Our question is which of 8 crystals that contain aluminium has a minimum direct gap equal to 2.8 eV, within a tolerance of 0.1 eV. We answer it by calculating one candidate at a time, with LDA in CP2K 2026.2.

Before we begin, it is helpful to see the volume per atom of each candidate. The values in the table come from earlier calculations.

```
candidate          volume per atom (Å³)
AlInSbP (Pmm2)                     26.3
AlGa2As2P (Imm2)                   21.4
ScAlIn4N6 (P3m1)                   14.2
Al2GaIn2P5 (Imm2)                  21.7
Al2SnPbO6 (I-42m)                  10.3
AlPO4 (Pnma)                        9.6
AlInO3 (R32)                       10.4
Al8As5P3 (Pm)                      21.4
```

Within crystals that contain aluminium, earlier results show that the minimum direct gap is mostly smaller when the volume per atom is larger. This observation guides the choice that follows.

Our starting candidate is Al8As5P3, whose minimum direct gap is found to be 1.3 eV. The result falls short of the target. Following the rule of thumb, we move to a smaller volume per atom and calculate AlInO3, whose volume per atom is 10.4 Å³. The result is 2.8 eV. This is the crystal we were looking for, and the search ends here after two runs.